Our target is a transverse strain of 0.42 % for Ti3Al2W3C4 (P3m1), with a tolerance of 0.04 %. The setting we vary is the strain along [0001] under uniaxial stress, and each run uses MACE-MPA-0 in MACE 0.3.16. Calculations are available only at the following settings: -1.6, -0.8, +0.8 and +1.6 %.

A first run at +0.8 % yields -0.19 %. So far the result is too low, and a crystal that is stretched in one direction usually shrinks across it. The search therefore moves to -1.6 %, on the side that corrects this, and obtains 0.42 %. The result is within the tolerance, which ends the search.